This section searches 10 crystals that contain tin for a minimum direct gap of 1.8 eV, with a tolerance of 0.1 eV. Each candidate is calculated in turn with PBE+rVV10L using VASP 6.6.1. Before these calculations, all structures were relaxed with PBE+D3(BJ).

The mean atomic mass of each candidate is already known and is listed below.

```
candidate  structure  mean atomic mass (u)
Sn2SeS3         P3m1                    69
CdSnO2            Pm                    66
MgSnO2            Pm                    44
HfSnS4         P-3m1                    71
Sn3Se4S2        C2/m                    82
MgSnO2        P2_1/m                    44
Sn3Se4S2       P-3m1                    82
SnO2       CdI2 type                    50
TiSnS4          P3m1                    49
SnSeS             Cm                    77
```

Within crystals that contain tin, earlier results link a higher mean atomic mass to a smaller value of minimum direct gap in most cases. The candidates are chosen accordingly.

Starting with SnSeS, the minimum direct gap is found to be 0.9 eV. To raise the value, the next candidate is SnO2, with a lower mean atomic mass of 50 u. Its result is 1.8 eV. This crystal matches the target 1.8 eV, so the search stops here after two runs.